Calculations with r2SCAN in VASP 6.6.1 are used to find the biaxial strain in the (001) plane that brings the volume per atom of MgZn2GaInO6 (Pm) to 11.96 Å³ within 0.01 Å³. Calculations are available only at the following settings: 0, +0.5, +1 and +1.5 %.

At +1.5 %, the initial run gives 12.09 Å³. With the result too high, the next setting is chosen on the side indicated by physics: stretching a crystal usually gives it more volume. The run at +1 % returns 12.03 Å³.

A linear estimate from the last two runs places the target near +0.42 %. The run is therefore made at +0.5 %, the closest available setting, and gives 11.96 Å³. The result is close enough to the target, and the search stops after three runs.